**Finding a match for a given minimum direct gap in crystals of space group P3m1 that contain sulfur**

Task: find which of 10 crystals of space group P3m1 that contain sulfur has a minimum direct gap of 1.3 eV, within 0.1 eV. The minimum direct gap is calculated for one candidate at a time, with SCAN in GPAW. Geometry relaxation was done with a different method, PBEsol, before these calculations. The mean atomic mass of each candidate is already known:

```
candidate  mean atomic mass (u)
Zn4TeSeS2                    67
MgHg2SeS2                    95
MgZn3S4                      44
Zn3HgS4                      66
LiInS2                       46
Cd2SeS                       84
Zn3BeS4                      42
BeCdSeS                      58
Zn8Se3S5                     58
MgZn2SeS2                    50
```

Earlier results for crystals of space group P3m1 that contain sulfur show that a higher mean atomic mass mostly goes with a smaller minimum direct gap. This guides the choice. BeCdSeS is calculated first and gives 1.5 eV. Too high. We choose Zn3HgS4, with a higher mean atomic mass of 66 u. It gives 1.3 eV. The target was 1.3 eV. This crystal meets it, so the search stops.